### Biaxial strain in the (100) plane needed for a given minimum direct gap in Al4Te2SeS (Pm)

At what biaxial strain in the (100) plane is the minimum direct gap of Al4Te2SeS (Pm) equal to 2.102 eV, within 0.005 eV? HSE06@PBE calculations in GPAW 26.7.0 give the answer. Atomic positions and cells were first relaxed with PBE. Runs are possible only at the following settings: -0.5, 0, +0.5 and +1 %.

Starting at 0 % gives 2.165 eV. That is too high, and one run does not show which way to go. A second run at -0.5 % gives 2.199 eV. A linear estimate from the last two runs puts the target near +0.93 %. The closest setting, +1 %, gives 2.103 eV. Close enough to the target. Search finished after three runs.